Out of 10 films that contain gallium, we look for a crystal whose ionisation energy comes to 5.119 eV, allowing 0.020 eV. Its ionisation energy is computed candidate by candidate with PBE in GPAW. From earlier calculations, we know the mean nearest-neighbour distance of each candidate. The values are collected in the table below.

| candidate | crystal structure | film | mean nearest-neighbour distance (Å) |
|---|---|---|---|
| AlGa5As6(010) | Cm | 6.1 Å | 2.48 |
| BaGa2As2(010) | P2_1/c | 5.1 Å | 2.60 |
| AlGa2SbAs2(11-20) | P3m1 | 8.3 Å | 2.51 |
| Ga2AsP(100) | Pmn2_1 | 5.9 Å | 2.41 |
| Al2GaIn2As5(010) | Cm | 8.4 Å | 2.51 |
| Al2GaAs3(100) | Imm2 | 10.2 Å | 2.47 |
| AlGaInAs3(100) | Imm2 | 6.2 Å | 2.53 |
| Al2Ga2InSb5(100) | Imm2 | 8.9 Å | 2.70 |
| AlGa2Sb3(100) | I-4m2 | 4.4 Å | 2.64 |
| LiGaS2(11-20) | R3m | 9.0 Å | 2.35 |

Among films that contain gallium, a larger mean nearest-neighbour distance has mostly gone together with a lower ionisation energy in earlier results, and the search uses this to decide which candidate to try.

The first candidate is Al2GaAs3(100), and its ionisation energy comes out as 5.198 eV. Being above the target, the result points toward a larger mean nearest-neighbour distance, so we calculate AlGa5As6(010) (2.48 Å) and find 5.131 eV. This crystal is therefore the one the search was looking for.